### The share of Sb replaced by Te at which Al5GaSb6 (Cm) reaches the wanted lattice parameter c

The aim was a lattice parameter c of 8.6496 Å for Al5GaSb6 (Cm), within 0.0070 Å, by adjusting the share of Sb replaced by Te. All runs were LDA calculations in CP2K 2026.2. The set-up only allows runs at 0, 5.56, 8.33 and 16.67 %, so I can't check any intermediate values.

A first calculation at 16.67 % came out at 8.7723 Å. The first run used a setting at one end of the range, and its result was too high. That leaves only the settings on one side, so I tried 8.33 % next, which gave 8.6940 Å. Going by a straight line through the two most recent runs, the target should lie near 3.6 %. I used the nearest available setting, 5.56 %, which gave 8.6521 Å. That falls within the tolerance, so no further runs were needed.